The question here is at which pressure the lattice parameter c of NiCu2Ag3Sn2 (R3m) reaches 21.31 Å, within 0.04 Å. I answered it with LDA calculations in CP2K 2026.2. Only a fixed set of settings could be run, namely 0, 4, 8, 12 and 16 GPa.

My first calculation was made at 0 GPa and gave 21.93 Å. It is known that pressure usually shortens the lattice parameters. Because the current value was too high, this pointed to 8 GPa as the next setting, and the run there gave 21.47 Å. According to a linear estimate, the target lies at about 10.8 GPa. The run at 12 GPa, as close to this as the settings allow, gave 21.29 Å. This falls within the tolerance, and the search was complete.